We want to find the pressure at which MgZnSeS (P3m1) has a c-axis lattice thermal conductivity at 300 K of 5 W/(m K), to within 1 W/(m K). The calculations are done with PBEsol in VASP 6.6.1. Keep in mind that calculations are possible at 0, 1.5, 3 and 6 GPa and at no other settings.

We start at 0 GPa and obtain 10 W/(m K). Because the opening run was made at an extreme setting and already gave a value that is too high, the search can only move in one direction. We continue with 1.5 GPa, which yields 9 W/(m K). The last two runs, joined by a straight line, point to roughly 7.5 GPa. At 6 GPa, the nearest setting available, the result is 5 W/(m K). With this, the target of 5 W/(m K) is met within the tolerance, and the search stops.